# Protocol: selecting one of the crystals of space group F-43m by its Fermi velocity

Which of 12 crystals of space group F-43m has a Fermi velocity of 2.70 ×10⁵ m/s, within 0.30 ×10⁵ m/s? I calculate the Fermi velocity candidate by candidate with LDA in FLEUR MaX-R8.1. Before these calculations, I had relaxed the crystal structures with PBE. Known beforehand is the mean atomic mass of each candidate, as listed here:

| candidate | mean atomic mass (u) |
|---|---|
| AlNiCuAu | 87 |
| AlFeNiAg | 62 |
| VFeNiGe | 60 |
| AlFeNiRu | 61 |
| Co2AgSn | 86 |
| AlNiCuPt | 86 |
| Mn2CoSi | 49 |
| InAuPtSn | 156 |
| VFeCoGe | 60 |
| Ni2AgSn | 86 |
| TaNiWMo | 130 |
| AuPdPtSn | 154 |

I guide the choice by a trend seen in earlier results for crystals of space group F-43m: those with a higher mean atomic mass mostly have a higher Fermi velocity. My first calculation is for VFeCoGe. It gives 1.75 ×10⁵ m/s. Since the result falls short of the target, I choose AlFeNiAg, with a higher mean atomic mass of 62 u. It yields 2.94 ×10⁵ m/s. This crystal is the one I was looking for, so the search ends here.